**A search among crystals that contain oxygen for a prescribed density**

Which of 15 crystals that contain oxygen has a density of 6.7 g/cm³, within 0.2 g/cm³? The candidates are calculated one by one with SevenNet-0 in SevenNet 0.13.0. Prior to the search, the mean atomic mass of each candidate is known. These values are given below.

| candidate | structure | mean atomic mass (u) |
|---|---|---|
| Ba2SrCaZr4O12 | I4/mmm | 48 |
| SrTi2PbO6 | I4mm | 49 |
| SiSn2CO8 | P3m1 | 34 |
| ScTaPb2O6 | Amm2 | 74 |
| Sr2TiCrO6 | P4/mmm | 37 |
| HfSi3O8 | C2/m | 33 |
| Zr2CO | P6_3/mmc | 53 |
| Sr2ScTaO6 | Amm2 | 50 |
| SnO2 | Pbcn | 50 |
| CsLiNb2O6 | R32 | 42 |
| HfSnO4 | Cmmm | 60 |
| YTaNbAlO8 | P2 | 43 |
| Na2GaCoO4 | P-3m1 | 30 |
| SbO2 | I4_1/amd | 51 |
| LiSiBO4 | I-4 | 16 |

Within crystals that contain oxygen, earlier results show a higher density mostly accompanying a higher mean atomic mass, which guides the selection. The first candidate is Sr2ScTaO6, whose density comes out as 6.0 g/cm³. With the value too low, Zr2CO is chosen next for its higher mean atomic mass of 53 u. Its result is 6.8 g/cm³. This identifies the crystal sought, after two runs.